The task: find the share of P replaced by As at which the density of InBPN (P3m1) comes to 4.993 g/cm³, within 0.040 g/cm³. The runs use PET-OMat-S in UPET. We may pick from 0, 25, 50, 75 and 100 %. No other setting can be run.

The search begins at 75 %, with a result of 5.645 g/cm³. The result is too high. One run says nothing about direction. So 25 % is tried. The result is 5.237 g/cm³.

Still short of the target. Going further, to 0 %, gives 5.017 g/cm³. Close enough. The target of 4.993 g/cm³ is reached, and the search ends after three runs.